Which biaxial strain in the (0001) plane brings the density of GeSn4Te4Se (R3m) to 6.48 g/cm³, within 0.01 g/cm³? PBEsol calculations in VASP 6.6.1 give the answer. The only available settings are -1.2, 0, +1.2 and +2.4 %.

The first run, at +1.2 %, gives 6.41 g/cm³. The current result is too low. This points to -1.2 %, because stretching a crystal usually lowers its density, and the run at -1.2 % gives 6.55 g/cm³.

Drawing a straight line through the last two results puts the target near 0.0 %. The closest available setting is 0 %, which gives 6.48 g/cm³. This meets the target of 6.48 g/cm³ within tolerance, and no further runs are needed.